**Target band gap of CaS (rock salt) and the corresponding strain along [001] under uniaxial stress**

At what strain along [001] under uniaxial stress does CaS (rock salt) have a band gap of 2.125 eV, within 0.005 eV? This is determined by calculation, using PBEsol in Quantum ESPRESSO. Runs are limited to -2, -1, 0, +1 and +2 %, and no intermediate settings are available.

The first run, at +2 %, gives 2.186 eV. Because the first setting was at the edge of the range and its value was too high, the remaining settings all lie in one direction. +1 % follows and returns 2.172 eV. A straight line through the last two runs suggests −2.4 %. The nearest setting that can be used is −2 %, giving 2.094 eV. The last two runs, joined by a straight line, point to about −0.8 %. The run at −1 %, the nearest available, gives 2.128 eV. That is within tolerance. The required setting is −1 %, giving 2.128 eV against a target of 2.125 eV, found in four runs.